We look for a crystal with a mean nearest-neighbour distance of 1.8838 Å within 0.0300 Å among 14 crystals of space group R32. Each candidate gets its own PBEsol calculation in VASP 6.6.1. The mean atomic mass is known beforehand for every candidate, as the table shows.

```
candidate,mean atomic mass (u)
VAlSe3,62.97
Na2TaNO6,33.69
KCd2BO3F2,40.08
SnPbBi2O6,83.99
SrTiIn2O6,46.11
ScAl2InO6,30.97
YGaO3,41.33
Y2Mg,67.37
Cr6As5P,59.80
RbLiNb2S6,47.06
YInFe2O6,41.14
LiBiO3,52.78
LuYAl2O6,41.38
LaYAl2S6,47.41
```

Earlier results for crystals of space group R32 show that those with a higher mean atomic mass mostly have a larger mean nearest-neighbour distance. We use this to guide the choice.

Cr6As5P comes first. Its mean nearest-neighbour distance is 2.3942 Å. The result exceeds the target. Next comes LuYAl2O6, whose mean atomic mass is lower at 41.38 u, and it yields 1.9443 Å. A straight line through the last two results places the target at a mean atomic mass of about 38.90 u. Among the remaining candidates, KCd2BO3F2 comes nearest, with 40.08 u, and gives 1.8818 Å. This meets the target 1.8838 Å, so this crystal is the one we look for. The search ends after three runs.